The target is a longitudinal speed of sound of 5.725 km/s, within 0.060 km/s, among 9 crystals that contain cobalt. We evaluate the candidates singly with PET-OMat-S in UPET. The known mean atomic mass of all candidates appears in the table below.

```
candidate   structure  mean atomic mass (u)
Ti2NbCo4Ag       P2/m                  66.5
Co2Ni3Cu3       P-4m2                  60.6
Co3Ni3Pd4          Cm                  77.9
Co2Pt2SiGe         Pm                 101.5
Co3Ni2Si10       C2/m                  38.3
CoRuSiGe           Pm                  65.2
Co2SbP          P-6m2                  67.7
CoCu2SnTe4         C2                 101.9
CaMnCoP2        I-4m2                  43.2
```

Earlier work on crystals that contain cobalt shows the longitudinal speed of sound mostly falling as the mean atomic mass rises, so candidates with a higher mean atomic mass are expected to have a lower longitudinal speed of sound.

The first candidate is CoRuSiGe, and its longitudinal speed of sound comes out as 6.009 km/s. Too high. The next candidate, Co2SbP, has a higher mean atomic mass (67.7 u) and yields 5.311 km/s. The value falls short, so we move to Ti2NbCo4Ag, with a lower mean atomic mass of 66.5 u. It returns 5.349 km/s. The search rule, applied to the results so far, puts the mean atomic mass of the wanted crystal between 65.2 u and 66.5 u. No remaining candidate has a mean atomic mass in that window, so the screening stops here. The nearest value comes from CoRuSiGe, with 6.009 km/s.